The task is to find the strain along [100] under uniaxial stress at which Si2N2O (Cmc2_1) has an effective hole mass of 2.021 mₑ, to within 0.030 mₑ. The answer is sought through SCAN calculations in VASP. The geometries were taken from an earlier relaxation with PBE. Runs can be performed only at -1, 0, +1 and +2 %.

The initial run is made at -1 % and gives 2.574 mₑ. At the extreme setting used first, the value was too high. This leaves only the settings on one side to be tried. The run at +1 % gives 2.148 mₑ. A linear estimate from the last two results places the target near +1.6 %. The closest setting that can be used is +2 %, which yields 2.027 mₑ. The result meets the target within the tolerance, and the search stops here, after three runs.